At which share of Si replaced by Au does SiO2 (P4_12_12) reach a gap between filled and empty levels of 5.213 eV, within 1.000 eV? We answer that by running HSE06 calculations in VASP 6.6.1. Before any of this, the crystal structures were relaxed using r2SCAN. Keep in mind that the choices are 0, 6.25, 12.5 and 25 %. We can't do a run at any other setting.

At 12.5 %, the result is 1.034 eV. That's too low, and from one run we can't tell which way to go, so we try 25 %. It gives 0.000 eV. That moved us away from the target. Next is 0 %, on the other side, giving 7.534 eV. From a straight line through the last two runs, the target should be around 7.7 %. We run at 6.25 %, the nearest available setting, and get 1.238 eV. The target of 5.213 eV lies between the results for 0 % and 6.25 %, which are neighbouring settings, but neither one is within the tolerance. The closer of the two is 0 %, at 7.534 eV. A straight line between the two results would hit the target at about 2.3 %.